The aim is to find the biaxial strain in the (001) plane at which the mean nearest-neighbour distance of Be3CdO4 (Pm) reaches 1.6860 Å, to within 0.0010 Å. This is determined from calculations with CHGNet 0.3.0 in the chgnet package. Results can only be obtained for -1.5, 0, +1.5 and +3 %.

The search begins at 0 %, which gives 1.6708 Å.

At this stage the result is too low. It is known that stretching a crystal usually moves its atoms apart, so the search moved to +3 %, which gave 1.6854 Å. That is close enough to the target of 1.6860 Å, and the search stops after two runs.